This part of the data set asks at which share of P replaced by Sb the lattice parameter a of BP (zinc blende) reaches 5.039 Å, within 0.030 Å. The answer comes from calculations with PBE+D3(BJ) in GPAW 26.7.0. Within this data set, results can only be looked up at 0, 25, 50, 75 and 100 %.

At 25 %, the first calculation gives 4.685 Å.

The value is below the target, and a single run does not show the direction to take. A second run at 0 % gives 4.511 Å.

A straight line through the last two runs reaches the target at about 76 %. The nearest available setting is 75 %, which gives 5.031 Å.

That meets the target: at 75 %, the result is 5.031 Å. The search took three runs.

The runs described above are summarised in the table below, in the order in which they were performed.

```
share replaced (%)  a (Å)
25                  4.685
0                   4.511
75                  5.031
```